The band gap of crystals of three elements: locating a target value

The question to be answered is which of 13 crystals of three elements has a band gap of 4.17 eV, within 0.20 eV. The band gap is calculated for one candidate at a time with HSE06 in VASP 6.6.1. The geometries were taken from an earlier relaxation carried out with r2SCAN. The following table gives the known mean atomic mass of every candidate.

```
candidate          mean atomic mass (u)
TaNbO5 (P2_1/m)                      51
MgCrN2 (P6_3/mmc)                    26
FePO4 (P3_121)                       25
CaRuO3 (P6_3/mmc)                    38
HfSnO4 (Cmmm)                        60
Au3SbO4 (P-43n)                      97
BaMnO3 (P6_3/mmc)                    48
GaBO3 (R-3c)                         26
Ga3SbAs2 (P3m1)                      80
GaInN2 (P3m1)                        53
Si2GeO6 (C222)                       25
CdTiO3 (I4/mcm)                      42
HfNbO4 (P2_12_12)                    56
```

The selection is guided by earlier results for crystals of three elements, in which a higher mean atomic mass mostly accompanies a smaller band gap. The first candidate chosen is CaRuO3. Its band gap is calculated as 0.00 eV. As the result is too low, FePO4 is taken next, its mean atomic mass of 25 u being lower. The calculation gives 3.99 eV. This crystal is therefore the one sought, and the search is ended.